Determination of the strain along [0001] under uniaxial stress required for a given mean nearest-neighbour distance of SrAg4SbAs (R3m)

Calculations with PBE+D4, carried out in CP2K, are used to find the strain along [0001] under uniaxial stress at which SrAg4SbAs (R3m) has a mean nearest-neighbour distance of 2.8147 Å, to within 0.0005 Å. At settings other than -2.4, -1.6, -0.8 and 0 %, no runs could be done.

At -0.8 %, the first calculation yields 2.8179 Å.

It is known that stretching a crystal usually moves its atoms apart. With the current value too high, the search therefore moves to -2.4 %, where the result is 2.8120 Å.

A straight line through the last two runs reaches the target at about -1.67 %. The nearest available setting is -1.6 %, which gives 2.8150 Å.

With this value the tolerance is met, and the search is complete.

The runs are summarized below in the order in which they were performed.

```json
[
  {"strain (%)": -0.8, "mean nearest-neighbour distance (Å)": 2.8179},
  {"strain (%)": -2.4, "mean nearest-neighbour distance (Å)": 2.8120},
  {"strain (%)": -1.6, "mean nearest-neighbour distance (Å)": 2.8150}
]
```